For GaN (wurtzite), we look for the pressure that brings the effective hole mass to 0.497 mₑ, allowing a tolerance of 0.004 mₑ. Each run is a PBEsol calculation in VASP 6.6.1. For this question, results are available only for 0, 4, 8 and 12 GPa.

The first run, at 0 GPa, gives 0.407 mₑ. Since the first run sat at an extreme setting and gave too low a value, only one direction is left to search. The next run used 4 GPa. It gave 0.467 mₑ. The direction was right, but the target is not yet reached. Going on to 12 GPa, we obtain 0.494 mₑ. This value is close enough to the target, so the search is finished.

The following table gathers every run discussed so far, listed in the order in which they were performed.

| pressure (GPa) | hole mass (mₑ) |
|---|---|
| 0 | 0.407 |
| 4 | 0.467 |
| 12 | 0.494 |